# Screening crystals that contain bismuth for a set band gap

Among 15 crystals that contain bismuth, we are looking for one whose band gap is 2.02 eV, to within 0.08 eV. Each candidate is calculated in turn with r2SCAN+D3(BJ) in VASP.

From earlier calculations, we already know the formation energy of each candidate. The table below lists these values.

```
candidate      structure  formation energy (eV/atom)
BiSeCl              Pnma                       -0.79
Bi5SbTe7Se2         P3m1                       -0.28
LiBiSCl2            Cmcm                       -1.32
Bi6Te3Se2S4           Cm                       -0.34
Bi2IClO2          Pmn2_1                       -1.23
Bi2TeSe2            C2/m                       -0.39
GaBiTeSe2            R3m                       -0.35
BiSbTeSe2             Cm                       -0.31
Bi2Te2Se              Cm                       -0.24
Bi2Sb2Te5Se           Pm                       -0.22
Bi3SbSe4S2            Cm                       -0.41
Bi4Sb4Te5SeS6         Pm                       -0.32
Bi3SbTe3Se3           Cm                       -0.31
Mg3Bi2S2Cl8         C2/m                       -1.41
BiSb3Te2Se4           Pm                       -0.24
```

Earlier results for crystals that contain bismuth show that those with a higher formation energy mostly have a smaller band gap. We use this to guide the choice among the candidates.

The search opens with BiSbTeSe2, whose calculated band gap is 0.47 eV.

That is too low, so next we take a crystal with a lower formation energy: Bi2IClO2, whose formation energy is -1.23 eV/atom. It gives 2.40 eV.

The result is above the target. We therefore move to a higher formation energy and try BiSeCl (-0.79 eV/atom), which gives 1.97 eV.

This is the crystal that meets the target, found after three runs.